# Finding the thickness of a film with (001) faces that gives HfO2 (I4_1/amd) a target minimum direct gap

At which thickness of a film with (001) faces does the minimum direct gap of HfO2 (I4_1/amd) reach 4.141 eV, within 0.020 eV? We answer this with a series of r2SCAN calculations in VASP 6.6.1. The calculations start from structures that had already been relaxed with PBE. Only the settings 5.3, 7.9, 10.6 and 13.2 Å were available for the calculations, and any answer must be drawn from them.

At 7.9 Å, the initial run gives 4.286 eV. The value is too high. Because one run cannot indicate the direction, a second one at 5.3 Å is needed, and it gives 4.443 eV.

The last step went the wrong way, so the next run is at 13.2 Å, on the other side. It gives 4.130 eV. This lies within the tolerance, so the search ends here.